## Search over biaxial strain in the (0001) plane for a chosen volume per atom of NaSb3O9 (P6/mmm)

This search sought the biaxial strain in the (0001) plane giving NaSb3O9 (P6/mmm) a volume per atom of 15.33 Å³, within 0.05 Å³. All runs used PET-OMat-S with UPET. Runs were possible only at -2, -1, 0, +1 and +2 %.

At 0 %, the first run gave 14.80 Å³.

The value so far was too low. Since stretching a crystal usually gives it more volume, the next run used +2 %, which gave 15.34 Å³.

That met the target of 15.33 Å³ within the tolerance, which closed the search.